Finding the biaxial strain in the (010) plane that gives AlGa2In2P5 (Cm) a target volume per atom

At which biaxial strain in the (010) plane does the volume per atom of AlGa2In2P5 (Cm) reach 22.465 Å³, within 0.060 Å³? You answer this with PBEsol calculations in VASP. You can run the calculation only at -2, -1, 0, +1 and +2 %.

The search begins at 0 %, which gives 22.122 Å³. So far the result is too low. We know that stretching a crystal usually gives it more volume. This tells us which side to search, and the next run uses +2 %, which gives 22.748 Å³. The last two runs, joined by a straight line, suggest about +1.1 %. The closest available choice is +1 %, and it yields 22.429 Å³. The value is within the tolerance, and the search ends after three runs.

All runs from the steps above appear in the next table, in the order in which they were made.

```
strain (%)  volume per atom (Å³)
0                         22.122
2                         22.748
1                         22.429
```